Calculations with LDA in CP2K are used to establish the biaxial strain in the (110) plane that gives CoSi2 (fluorite) a density of 5.16 g/cm³, to within 0.01 g/cm³. No settings other than 0, +1, +2 and +3 % are available for runs.

The first run, at +3 %, gives 5.07 g/cm³.

A value that is too low has been obtained up to this point. Given that stretching a crystal usually lowers its density, the next run is made at +1 %. The result is 5.16 g/cm³. The tolerance is met, and no further runs are needed. In all, two runs were made.